This memo tracks a search on SrCa3Hg2Sn2 (P-4m2). The strain along [001] under uniaxial stress is varied until the density is 5.733 g/cm³ within 0.009 g/cm³. All runs use PBE in CP2K. We can run at -1.5, 0, +1.5 and +3 % and at no other setting.

We begin at 0 % and get 5.841 g/cm³.
Current result: too high. From physics, stretching a crystal usually lowers its density. So the search moves to +1.5 %. Result: 5.783 g/cm³.
A linear estimate puts the target near +2.8 %. The run at +3 %, the nearest available, gives 5.728 g/cm³.
This falls within the tolerance, and the search is done.